Goal: find the strain along [001] under uniaxial stress at which Al5Ni2CuRu2 (P2/m) has a uniaxial stress of 2.5 GPa within 0.5 GPa, using PBEsol calculations in VASP 6.6.1. At settings other than -2.4, -1.2, +1.2 and +2.4 %, no runs can be done.

At -1.2 %, the first run gives -2.4 GPa. The value so far is too low. Since more stretching needs more tensile stress, the next run moves to +2.4 %, which gives 4.6 GPa. By a linear estimate, the target lies at about +1.3 %. Running at the nearest setting, +1.2 %, yields 2.3 GPa. This falls within the tolerance, so the search for 2.5 GPa ends with three runs.

All runs described above are listed below in the order in which they were made.

| strain (%) | uniaxial stress (GPa) |
|---|---|
| -1.2 | -2.4 |
| 2.4 | 4.6 |
| 1.2 | 2.3 |